## Picking out one of the crystals of space group P-3m1 by its minimum direct gap

We search 11 crystals of space group P-3m1 for a minimum direct gap of 2.06 eV, within 0.10 eV, calculating one candidate at a time with rev-vdW-DF2 in VASP.

The table lists the volume per atom of every candidate, taken from earlier calculations.

```
candidate   volume per atom (Å³)
Lu2Ge2Te5                 30.115
TiP2O6F2                  12.843
PbBi4Te7                  34.654
BS                        13.783
Ga2SeS                    23.382
Sb2S3                     24.798
CdBi4Te7                  33.586
MoTeSe                    22.871
GaInSe2                   27.446
SiSn3Se4S4                23.340
Mg3H4O5                    8.341
```

Earlier results on crystals of space group P-3m1 point to a trend: where the volume per atom is larger, the minimum direct gap is mostly smaller. This trend guides the choice.

Our first choice, Lu2Ge2Te5, yields 0.91 eV. Too low. A smaller volume per atom should help, so we try MoTeSe (22.871 Å³) and get 1.23 eV. That is too low, so we turn to a crystal with a smaller volume per atom: BS, with 13.783 Å³. It gives 3.20 eV. The three runs do not produce a match. We expect the wanted crystal to have a volume per atom between 13.783 Å³ and 22.871 Å³, based on the results so far and the guiding rule, yet no untried candidate falls between these values. The closest result remains 1.23 eV, for MoTeSe.